Matching a target volume per atom among crystals of space group C2 that contain tin

Among 14 crystals of space group C2 that contain tin, which one comes to a volume per atom of 22.2 Å³, within 0.4 Å³? To find out, PET-OMAD-S calculations are run in UPET, one crystal at a time.

Below, the candidates are listed with their known mean atomic masses.

| candidate | mean atomic mass (u) |
|---|---|
| CdHgSnSe2S2 | 93 |
| Zn2Sn2Sb3P | 96 |
| SnSiO4 | 35 |
| Si8Ge3Sn | 47 |
| SiGe4Sn | 73 |
| Zn4SiSn3P8 | 56 |
| SnPbSeS | 109 |
| Si4Sn | 46 |
| SnO2 | 50 |
| Si2GeSn3N8 | 43 |
| Cd2Sn2AsP3 | 79 |
| Cd2Sn2As3P | 90 |
| Zn2Cu4GeSnSe8 | 76 |
| Ge4Sn5PbC2 | 93 |

In previous results for crystals of space group C2 that contain tin, the volume per atom is mostly larger when the mean atomic mass is higher. That trend guides which candidate to try.

We start with Si2GeSn3N8. Its volume per atom comes out as 12.4 Å³.

That is below the target, so the next candidate has a higher mean atomic mass: Zn2Sn2Sb3P, at 96 u. It gives 28.5 Å³.

From the last two results, a straight line meets the target at a mean atomic mass of roughly 75 u. Among those left, Zn2Cu4GeSnSe8 is nearest with 76 u, and its result is 22.0 Å³.

This crystal is the one that was looked for, so the search stops here.